Adjusting the mean nearest-neighbour distance of SiGe3 (P3m1) by biaxial strain in the (0001) plane

For SiGe3 (P3m1), the task is to locate the biaxial strain in the (0001) plane that gives a mean nearest-neighbour distance of 2.4011 Å, with a tolerance of 0.0030 Å. The runs are done with Tersoff in LAMMPS 22 Jul 2025. The calculations can only be run at the following settings: -4.5, -3, -1.5 and 0 %.

We start at 0 % and obtain 2.4147 Å. As stretching a crystal usually moves its atoms apart, and the present value is too high, the search moves towards -1.5 %. With this setting we obtain 2.3990 Å. This result is close enough to the target of 2.4011 Å, and the search stops after two runs. Interpolating between the calculated points gives about -1.30 % as the setting for exactly 2.4011 Å.